# Identifying crystals of space group P3m1 with a target band gap

The aim is to identify, from 14 crystals of space group P3m1, a crystal whose band gap equals 1.003 eV with a tolerance of 0.100 eV. Candidates are calculated one after another with HSE06@PBE in GPAW 26.7.0. All structures had been optimised with PBEsol before the present calculations.

Known values of the mean atomic mass for all candidates are summarised as follows.

```
candidate   mean atomic mass (u)
Cd4Hg2SeS5                  90.8
YAlIn2N4                    50.2
AlGa3P4                     45.0
Zn3Se2S                     64.4
NaLiSe2                     47.0
NaYSO                       40.0
Mg7CdTe2S6                  45.6
ZnCdHgTe3                  126.9
Al2InAs2P                   58.3
LaYTe3                     122.1
AlBAs2                      46.9
Mg2Cd4SeS5                  61.5
Zn3Te2S                     80.6
MgZn3S4                     43.6
```

In the case of crystals of space group P3m1, earlier work shows that a higher mean atomic mass is largely associated with a smaller band gap, and the search is steered accordingly.

Mg2Cd4SeS5 is calculated first and gives 1.874 eV. With the value too high, a higher mean atomic mass is sought, and Zn3Te2S (80.6 u) is selected. It returns 1.234 eV. From a linear estimate through the last two points, the target should lie at a mean atomic mass of approximately 87.5 u. We therefore calculate Cd4Hg2SeS5 (90.8 u), the nearest remaining candidate, obtaining 1.129 eV. Since the result lies above the target, the next candidate should have a higher mean atomic mass. The choice is LaYTe3 (122.1 u), giving 1.315 eV. For LaYTe3, the value departed from the target rather than approaching it, which shows that the mean atomic mass is not the sole factor. Further candidates are considered. Since the result lies above the target, the next candidate should have a higher mean atomic mass. The choice is ZnCdHgTe3 (126.9 u), giving 0.950 eV. The result agrees with 1.003 eV within the tolerance, so this crystal is the one sought.